Sought: the biaxial strain in the (001) plane at which KInSe2 (I-42d) has a minimum direct gap of 1.493 eV, within 0.010 eV. Calculated with PBEsol+D3(BJ) in SIESTA. The crystal structures had been relaxed with PBE before these calculations. Calculations can be run at -2, -1, 0, +1 and +2 % only.

A first run at 0 % yields 1.357 eV. The result lies below the target, and a single run gives no direction. The run at +2 % gives 1.212 eV. Taking the last two runs as a straight line, the target falls at about -1.9 %. The closest setting available, -2 %, yields 1.494 eV. The result is within the tolerance, and the search stops.